Let us find, among 14 bromine-doped crystals, one whose change in volume per atom is 2.0 % within 0.2 %. We calculate the candidates one by one with HSE06 in the unnamed code. Earlier calculations give the distance to the site's neighbours for each candidate, as listed here.

```
candidate     crystal structure                      defect  mean distance to neighbours (Å)
AlN                    wurtzite  Br-doped, cell of 72 atoms                             2.45
Ti5Se4                     I4/m  Br-doped, cell of 27 atoms                             2.66
HfO2                     P2_1/c  Br-doped, cell of 24 atoms                             2.55
AlWO4                      C2/m  Br-doped, cell of 36 atoms                             2.37
Nb3Se4                   P6_3/m  Br-doped, cell of 42 atoms                             2.80
CuInS2                    P-4m2  Br-doped, cell of 32 atoms                             2.82
Ag2HgSiSe2S2                 C2  Br-doped, cell of 32 atoms                             2.30
SiO2                       C2/c  Br-doped, cell of 36 atoms                             2.57
HfC                   rock salt  Br-doped, cell of 32 atoms                             2.55
LiH3C3N3ClO3                R3m  Br-doped, cell of 56 atoms                             2.19
RuO2                   P4_2/mnm  Br-doped, cell of 24 atoms                             2.26
PdTe                  NiAs type  Br-doped, cell of 32 atoms                             2.90
Cu3AsS4                   I-42m  Br-doped, cell of 32 atoms                             2.61
AlCdBiTe                    R3m  Br-doped, cell of 28 atoms                             2.96
```

For bromine-doped crystals, earlier results show the distance to the site's neighbours and the change in volume per atom mostly moving in opposite directions, so a larger distance to the site's neighbours suggests a smaller change in volume per atom. That guides our choice. As a first try we take Br-doped SiO2. The calculated change in volume per atom is 7.8 %. Too high a result points to a larger distance to the site's neighbours, and Br-doped AlCdBiTe, at 2.96 Å, is calculated next, yielding 1.5 %. A straight line through the last two results puts the target at a distance to the site's neighbours of about 2.93 Å. Of the remaining candidates, Br-doped PdTe comes nearest (2.90 Å), and it gives 0.0 %. So Br-doped PdTe did not behave as the rule of thumb predicts. The distance to the site's neighbours does not tell the whole story, but we continue the search. Since the result is too low, Br-doped Ti5Se4 comes next. Its distance to the site's neighbours of 2.66 Å is smaller. The calculation gives 0.0 %. Being below the target, the result points to a smaller distance to the site's neighbours. For Br-doped Cu3AsS4 (distance to the site's neighbours 2.61 Å), the calculation gave 2.1 %. This crystal fits the target, and the search is done.